# Finding a crystal with the right elastic constant C13 among crystals of the CdI2 type

Here we search 10 crystals of the CdI2 type for one with an elastic constant C13 of 157.62 GPa, with a tolerance of 5.00 GPa. Each step is a PET-OMAD-S calculation in UPET 0.3.1 for a single candidate. From earlier calculations, we already know the volume per atom of each candidate. They are listed here.

| candidate | volume per atom (Å³) |
|---|---|
| SrSi2 | 22.589 |
| PtTe2 | 24.462 |
| PtRu2 | 13.906 |
| Ta2Mo | 16.814 |
| LiAg2 | 16.007 |
| PdTe2 | 23.755 |
| IrRu2 | 13.586 |
| SrPb2 | 33.796 |
| BaSi2 | 24.576 |
| CaSi2 | 20.676 |

Among crystals of the CdI2 type, earlier results show that the elastic constant C13 is mostly lower when the volume per atom is larger. This guides our choice of candidate. The first candidate is SrPb2, and its elastic constant C13 comes out as 15.95 GPa. To bring the value up toward the target, we try CaSi2, with a smaller volume per atom of 20.676 Å³. The result is 39.40 GPa. Too low. The next candidate should have a smaller volume per atom, so we take IrRu2, at 13.586 Å³, and get 155.52 GPa. This is within the tolerance of the target, so this crystal is the one we were looking for.